Target: a lattice parameter c of 19.668 Å for ZrTaSiC (R3m), within 0.020 Å. Setting varied: pressure. Method: PBEsol in SIESTA. The data set covers 0, 3, 6 and 9 GPa and no other settings.

The first run, at 6 GPa, gives 19.774 Å.

The last value was too high. It is known that pressure usually shortens the lattice parameters. The next run therefore uses 9 GPa, and the result is 19.679 Å. The target is met within the tolerance. The search ends after two runs.